The task is to pick out, from 10 crystals that contain gallium, one with a band gap of 0.8 eV within 0.1 eV. The candidates are calculated singly with LDA in GPAW. All geometries come from an earlier relaxation with PBE. Here is the mean atomic mass of each candidate, which we already know:

```
candidate          mean atomic mass (u)
Sc2GaInO6 (R3)                       37
Ga2Ni3Sb2 (C2/m)                     80
AlGa4P5 (Imm2)                       46
Ga4Ag4TeSeS6 (P1)                    69
VGaO4 (Cmmm)                         31
AlGaO3 (R32)                         29
GaRu2P (P2_1)                        76
ScGaIn2N4 (Cm)                       50
Ti6GaSn (P-6m2)                      59
CsGaTeSe (Pmm2)                     102
```

We lean on earlier results for crystals that contain gallium, in which a higher mean atomic mass mostly goes together with a smaller band gap.

We began with Ti6GaSn, whose band gap comes out at 0.0 eV. The result is below the target, so the next pick has a lower mean atomic mass. That is AlGa4P5, with 46 u, and it gives 1.6 eV. Drawing a straight line through the two latest results, the target should sit at a mean atomic mass of roughly 52 u. Among those left, ScGaIn2N4 is nearest at 50 u. Its result is 0.8 eV. That matches the target of 0.8 eV, so this crystal is our answer and the search is done.